The aim was a mean nearest-neighbour distance of 2.7112 Å for Mo (bcc), with a tolerance of 0.0010 Å, reached by varying the biaxial strain in the (001) plane. All runs were done in UPET at the PET-OMAD-S level. Runs were available for 0, +0.8, +1.6 and +2.4 %, and only for these.

At +0.8 %, the starting point, the result was 2.7194 Å.

The result up to this point was too high, and stretching a crystal usually moves its atoms apart. The search accordingly moved to 0 %, where the value was 2.7107 Å.

With this the target of 2.7112 Å was met within the tolerance, and the search stopped.

Interpolation between the runs put exactly 2.7112 Å at about +0.046 %.